Among 11 crystals that contain magnesium, we seek an elastic constant C11 of 105.93 GPa, allowing a deviation of 7.00 GPa. Calculations with MACE-MPA-0 in MACE proceed one candidate at a time. For each candidate, the formation energy is already known from previous calculations. The table collects these values.

| candidate | formation energy (eV/atom) |
|---|---|
| Mg3Cu8Pd (P-4m2) | -0.1675 |
| Li4MgP2 (R-3m) | -0.5632 |
| Mg2ZnCuO4 (P4/mmm) | -1.9307 |
| Mg2Sc6C (Fm-3m) | -0.1933 |
| Mg2Pd (P6_222) | -0.5191 |
| Mg2GaCuTe4 (I-42m) | -0.5811 |
| MgZn3O4 (P3m1) | -1.8708 |
| Li6MgO4 (P6_3mc) | -1.9475 |
| Mg2Zn2SeS3 (P3m1) | -1.0860 |
| MgZnPb2Sb4 (I-4) | 0.0343 |
| MgPbO3 (R3c) | -1.7566 |

The choice of the next candidate follows a trend seen in earlier results for crystals that contain magnesium: a higher formation energy mostly comes with a lower elastic constant C11. The first candidate is MgPbO3, and its elastic constant C11 comes out as 223.44 GPa. We are above the target and move to Mg2Pd, whose formation energy of -0.5191 eV/atom is higher. This gives 106.31 GPa. This is the crystal the search looks for, and the search ends after two runs.